Among 13 crystals that contain indium, we want one whose bulk modulus is 49 GPa, within 5 GPa. The bulk modulus is calculated for each candidate in turn, with PET-MAD-S 1.6 in UPET 0.3.1. Here is the formation energy of each candidate, taken from earlier calculations:

| candidate | structure | formation energy (eV/atom) |
|---|---|---|
| Mg3Zn4InPt4 | Pmm2 | -0.6334 |
| In4SbAsP2 | Cm | -0.3038 |
| InRh | CsCl type | -0.5236 |
| YGa6InN8 | P-42m | -0.6370 |
| Mg3In3SiGe | Pm | 0.0353 |
| AlGa2In2As5 | R3m | -0.4270 |
| Sc2InN3 | Immm | -1.4506 |
| Al2In2BiAs3 | Pm | -0.3349 |
| In2BAsP2 | Cm | -0.1355 |
| InCuAg2Au | R3m | 0.0768 |
| InBSb2 | P3m1 | 0.3433 |
| In2TeSe | P4/mmm | -0.1590 |
| Y5InN6 | P2/m | -1.6693 |

For crystals that contain indium, earlier results point to a trend: as the formation energy goes up, the bulk modulus mostly goes down. So a higher formation energy suggests a lower bulk modulus, and we pick accordingly.

Our first run is on Sc2InN3, which gives 194 GPa. Since the value is too high, we try InCuAg2Au, which has a higher formation energy of 0.0768 eV/atom. Result: 89 GPa. Too high. Next is InBSb2, whose formation energy is higher at 0.3433 eV/atom, and it gives 54 GPa. The search is done, since this crystal is the match. Total: three runs.